# Search over biaxial strain in the (010) plane for a target minimum direct gap in TiSi3O8 (C2/m)

This report covers a search for the biaxial strain in the (010) plane that gives TiSi3O8 (C2/m) a minimum direct gap of 1.842 eV within 0.010 eV, based on PBE calculations in Quantum ESPRESSO. The search is confined to 0, +0.75, +1.5 and +2.25 %, since runs are possible at these settings only.

Starting at +2.25 %, the result is 1.926 eV. With +1.5 %, the next run gives 1.867 eV. This follows from the first run, which used the outermost setting and returned a value that was too high, so only one side of the range was left to search. The change was in the right direction but too small, so +0.75 % is run next and gives 1.813 eV. Outcome: no setting found. The results for the neighbouring settings +0.75 % and +1.5 % enclose the target, 1.842 eV, but each lies outside the tolerance. Of the two, +1.5 % comes closest with 1.867 eV, and interpolating linearly gives the target at roughly +1.15 %.